Our aim is a mean nearest-neighbour distance of 2.237 Å for ZrHfN (Cmmm), within 0.001 Å. The setting to vary is the biaxial strain in the (100) plane, and each run is a SevenNet-l3i5 calculation in SevenNet 0.13.0. Runs can be done at -3.6, -2.4, -1.2 and 0 %, but not at any setting in between or beyond.

The first run, at 0 %, gives 2.249 Å.

The value we have is too high, and we know that stretching a crystal usually moves its atoms apart. That points us to -2.4 %. This run gives 2.237 Å. That meets the target of 2.237 Å. The search is complete after two runs.